**A target minimum optical phonon frequency for InAg3 (Cu3Au type) and the pressure that yields it**

The task is to find the pressure at which InAg3 (Cu3Au type) has a minimum optical phonon frequency of 137 cm⁻¹. A deviation of 2 cm⁻¹ is allowed. Each run uses PBEsol in GPAW. The calculations can be done only at 0, 5, 10, 15 and 20 GPa.

At 15 GPa, the first run gives 129 cm⁻¹.

The result is below the target. We do not yet know the direction. A second run at 20 GPa gives 137 cm⁻¹. The tolerance is met. The search took two runs in total.